For ZrTiPb2O6 (I4/m), where does the mean nearest-neighbour distance hit 2.145 Å, to within 0.001 Å, as we vary the biaxial strain in the (001) plane? We find out with PBE in SIESTA. Now, runs can be done at -1.5, 0, +1.5 and +3 %, but not at any other setting.

Our opening run at +3 % yields 2.153 Å. What we have so far is too high. Physics helps here: stretching a crystal usually moves its atoms apart. Following that, the next setting is +1.5 %, and it gives 2.145 Å. That result is within the tolerance, and the search ends.